We looked for the biaxial strain in the (0001) plane that brings the band gap of MgSiN2 (R3m) to 1.6 eV (tolerance 0.1 eV), calculating with PBE in VASP. Calculations can only be run at the following settings: -1.5, 0, +1.5 and +3 %.

The run at 0 % comes out at 1.4 eV.

This falls short of the target. To find the direction, a second run at −1.5 % was needed, and it gives 1.6 eV. That falls within the tolerance, which ends the search after two runs.